Finding a crystal with a chosen density among crystals that contain arsenic

Which of 12 crystals that contain arsenic had a density of 4.59 g/cm³, within 0.08 g/cm³? To find out, we calculated the density of one candidate at a time, using PBE+D3 in SIESTA 5.4.2.

The mean atomic mass of each candidate was known beforehand and is listed below.

```json
[
  {"candidate": "GaIn3Sb2AsP (Pmm2)", "mean atomic mass (u)": 95.4},
  {"candidate": "Na3AsS4 (P-42_1c)", "mean atomic mass (u)": 34.0},
  {"candidate": "Mg8As4BrCl3 (R-3m)", "mean atomic mass (u)": 42.5},
  {"candidate": "BeGeAsP (I2_12_12_1)", "mean atomic mass (u)": 46.9},
  {"candidate": "GaInAs2 (P3m1)", "mean atomic mass (u)": 83.6},
  {"candidate": "Ga2In3Sb3As2 (R3m)", "mean atomic mass (u)": 99.9},
  {"candidate": "ZnBeGe2As2P2 (C2)", "mean atomic mass (u)": 53.9},
  {"candidate": "GaIn2As3 (Cm)", "mean atomic mass (u)": 87.4},
  {"candidate": "Ga4In2Sb4AsP (P3m1)", "mean atomic mass (u)": 91.8},
  {"candidate": "AlGa3SbAs2P (Pm)", "mean atomic mass (u)": 67.3},
  {"candidate": "MgZnAsF (P-6m2)", "mean atomic mass (u)": 45.9},
  {"candidate": "Ga2AsP (P-4m2)", "mean atomic mass (u)": 61.3}
]
```

From earlier results we knew that, for crystals that contain arsenic, the density mostly rose with the mean atomic mass. So when we needed a higher density, we looked at candidates with a higher mean atomic mass. As the first candidate we took GaIn3Sb2AsP. The result was 5.23 g/cm³. This was too high, so next we chose a crystal with a lower mean atomic mass: GaIn2As3, whose mean atomic mass is 87.4 u. It gave 5.32 g/cm³. Against the rule of thumb, GaIn2As3 took us further from the target. This showed that the mean atomic mass alone did not decide the result, and the search went on. Since the value was too high, the next candidate needed a lower mean atomic mass. We took AlGa3SbAs2P (67.3 u), which gave 4.61 g/cm³. With 4.61 g/cm³, AlGa3SbAs2P reached the target, so we stopped after three runs.